**Screening films that contain indium by ionisation energy**

Here the question is which of 11 films that contain indium reaches an ionisation energy of 5.5 eV, within 0.1 eV. We answer it by calculating one candidate after another with r2SCAN+D3(BJ) in VASP 6.6.1. We take the geometries from an earlier relaxation with PBEsol.

The following table reports the band gap of each candidate as known from earlier calculations.

| candidate | crystal structure | film | band gap (eV) |
|---|---|---|---|
| Ga3In2As5(11-20) | R3m | 8.2 Å | 1.323 |
| In3As2N(11-20) | P3m1 | 8.1 Å | 0.747 |
| InN(110) | zinc blende | 7.1 Å | 0.821 |
| InSb(11-20) | wurtzite | 9.2 Å | 1.272 |
| Al2InAsP2(100) | Imm2 | 8.0 Å | 1.606 |
| InP(110) | – | 8 Å, P at the surface | 1.602 |
| In2BiP(110) | – | 8 Å, Bi at the surface | 0.335 |
| In3SbP2(010) | Imm2 | 12.9 Å | 0.813 |
| AlInAsP(11-20) | P3m1 | 8.2 Å | 1.982 |
| InCuO2(11-20) | P6_3/mmc | 5.0 Å | 0.473 |
| InAs(110) | zinc blende | 12.9 Å | 0.911 |

Earlier results for films that contain indium show that those with a larger band gap mostly have a higher ionisation energy, and this guides the choice of the next candidate. The first candidate is InSb(11-20), and its ionisation energy is 5.0 eV. The result falls short of the target. We turn to a crystal with a larger band gap, Al2InAsP2(100) with 1.606 eV, and obtain 5.7 eV. The linear estimate from the two latest results points to a band gap near 1.511 eV. The closest remaining candidate is InP(110), at 1.602 eV, which yields 5.5 eV. This meets the target of 5.5 eV, so this crystal is the one sought.